# Finding a crystal of a chosen Young's modulus among crystals that contain copper

Sought: which of 13 crystals that contain copper has a Young's modulus of 45.1 GPa, within 5.0 GPa. The Young's modulus is calculated with r2SCAN+rVV10 in the unnamed plane-wave code, one candidate at a time. Values of volume per atom from earlier calculations are given for each candidate in the table below.

| candidate | volume per atom (Å³) |
|---|---|
| ScAlCu2O4 (P-3m1) | 11.2 |
| GaCuSe2 (P-4m2) | 21.5 |
| AlGaCu2O4 (P-3m1) | 10.3 |
| InCuSe2 (I-42d) | 24.2 |
| TaCu3Te4 (P-43m) | 25.7 |
| TaCu3Se4 (P-43m) | 22.1 |
| Sr2CuTeO6 (I4/m) | 12.4 |
| GaInCu2Se4 (I-42m) | 22.8 |
| AlInCu2O4 (P-3m1) | 11.6 |
| TaCu3S4 (P-43m) | 20.2 |
| In2CuAgSe4 (I-4) | 25.8 |
| CrCu2S4 (P-42m) | 19.8 |
| Cu3AgO2 (R-3m) | 13.9 |

Earlier results for crystals that contain copper show that those with a larger volume per atom mostly have a lower Young's modulus. This was used to guide the choice.

For GaInCu2Se4, taken first, the Young's modulus is 71.4 GPa. The value lies above the target. A larger volume per atom is therefore sought, and TaCu3Te4, at 25.7 Å³, gives 61.6 GPa. Since the last value exceeds the target, a candidate with a larger volume per atom is chosen. In2CuAgSe4 (25.8 Å³) gives 46.7 GPa. This crystal is the one sought, and the search ends.